To find the thickness of a film with (100) faces at which the electron affinity of MgSiO3 (C2/m) comes to 3.57 eV within 0.01 eV, we ran PBE calculations in SIESTA 5.4.2. Runs were only possible at 5.2, 10.4, 15.6 and 20.8 Å.

The first run, at 20.8 Å, gave 3.49 eV.

After the first run at the end of the range gave too low a value, the only settings left were on one side of it. We ran 15.6 Å next. The result was 3.50 eV.

The last step went the right way but not far enough, so the next run was at 10.4 Å, further on. It gave 3.57 eV.

The run at 10.4 Å gave 3.57 eV, which met the target of 3.57 eV. The search took three runs.